The target is a volume per atom of 16.76 Å³ for SiGe2C (P-4m2), with a tolerance of 0.04 Å³. The biaxial strain in the (100) plane is varied between runs, each calculated with PET-MAD-S 1.6 in UPET 0.3.1. At settings other than -2, -1, 0, +1 and +2 %, no runs could be done.

The search begins at 0 %, where the result is 16.34 Å³.

It is known that stretching a crystal usually gives it more volume. With the current value too low, the search therefore moves to +1 %, where the result is 16.56 Å³.

By a linear estimate based on the last two runs, the target lies at about +1.9 %. The next run is therefore at +2 %, with the result 16.78 Å³.

The deviation from the target is now within the tolerance, and the search is concluded.